### A worked search: the formation energy of crystals of three elements

Which of 14 crystals of three elements had a formation energy of −2.093 eV/atom, within 0.100 eV/atom? To find out, we calculated the formation energy of one candidate at a time, using PBEsol in GPAW. For each candidate, the mean nearest-neighbour distance was available from earlier calculations, and we gathered these values into the table below.

```
candidate  structure  mean nearest-neighbour distance (Å)
Si8GeSn3        P31m                                 2.43
AgAuTe4         P2/c                                 2.70
AlCuO2          R-3m                                 1.88
TiCdAs2          R3m                                 2.46
AgAsSe2         R-3m                                 2.73
AlCu2Au         Pmmm                                 2.59
InBiTe2         R-3m                                 3.16
AlInS3      P6_3/mmc                                 2.42
Si3GeO8           C2                                 1.64
Na5AgTe3       P-62m                                 2.91
KAgF2          P-3m1                                 2.53
Al4PN3         P-43m                                 2.00
LuBO3           R-3c                                 1.55
InTlS2          R-3m                                 2.76
```

Among crystals of three elements, a larger mean nearest-neighbour distance had mostly gone together with a higher formation energy in earlier results. This pattern helped us decide which candidate to try.

The first candidate was InTlS2, and its formation energy came out as −0.552 eV/atom.

The result was above the target. We therefore picked Al4PN3, with a smaller mean nearest-neighbour distance of 2.00 Å, and got −0.948 eV/atom.

The last value was too high, so we looked for a smaller mean nearest-neighbour distance. With 1.55 Å, LuBO3 fit, and it gave −3.109 eV/atom.

The last two results defined a straight line, which met the target at a mean nearest-neighbour distance of about 1.76 Å. We chose AlCuO2 (1.88 Å) as the closest match and obtained −2.084 eV/atom.

AlCuO2 met the target with −2.084 eV/atom. This took four runs in total.